## Searching crystals that contain gallium for a target band gap

This protocol describes a search through 13 crystals that contain gallium for a band gap of 3.06 eV, within 0.10 eV. The candidates are calculated one by one with Quantum ESPRESSO 7.5 at the PBE+D3(BJ) level. Structural relaxation was done beforehand, with PBE.

The following table gives the known mean atomic mass of the candidates.

| candidate | structure | mean atomic mass (u) |
|---|---|---|
| Ga2In2Sb3P | R3m | 95.67 |
| Ga2AsP | P2_1/m | 61.34 |
| AlGaIn4N6 | Cm | 53.34 |
| GaN | NiAs type | 41.87 |
| Al2GaInCu4O8 | P2/m | 38.79 |
| GaAlP2 | R3m | 39.66 |
| GaInP2 | P3m1 | 61.62 |
| AlGa3O6 | R3 | 33.21 |
| Lu2AlGaO6 | C2/m | 54.26 |
| GaIn3Sb2As2 | R3m | 100.94 |
| AlGaInSb3 | P-4m2 | 96.13 |
| Ga6InSb4As3 | R3m | 88.93 |
| Al3Ga2Sb2As3 | R3m | 68.87 |

For crystals that contain gallium, earlier results indicate that the band gap is mostly smaller when the mean atomic mass is higher. The next candidate is chosen with this in mind. We begin with GaN. Result: 1.08 eV. The result is below the target. We therefore choose a candidate with a lower mean atomic mass, namely AlGa3O6 (33.21 u), and obtain 3.03 eV. This crystal is therefore the one we were looking for, and the search ends after two runs.